Which of 12 crystals that contain titanium has a formation energy of −0.52 eV/atom, within 0.08 eV/atom? We calculate the formation energy one candidate at a time with PBE in Quantum ESPRESSO 7.5. For all candidates, the mean atomic mass is known in advance:

```
candidate,structure,mean atomic mass (u)
Mg2TiGeO6,R3,27
TiIrSi2,Pmc2_1,74
HfTiAlCuO6,R3,41
Sr2ZrTiO6,P4/mmm,41
TiSnPb2O6,R3m,68
LiTi2SbO6,R3,32
TiTaC2,R-3m,63
Sr2TiNbSe6,P4/mmm,79
Sr3TiRu2O9,Cmmm,44
KTiCuN2,P-4m2,36
TiCo6Ge6,P6/mmm,64
ZrHfTiCN2,Amm2,60
```

Earlier results show a trend for crystals that contain titanium. A higher mean atomic mass usually comes with a higher formation energy. We choose candidates with this in mind. For Sr3TiRu2O9, the first candidate, the formation energy is −2.24 eV/atom. That falls short. A higher mean atomic mass should help, so we take TiIrSi2 with 74 u. It yields −0.53 eV/atom. That matches −0.52 eV/atom. The search ends after two runs.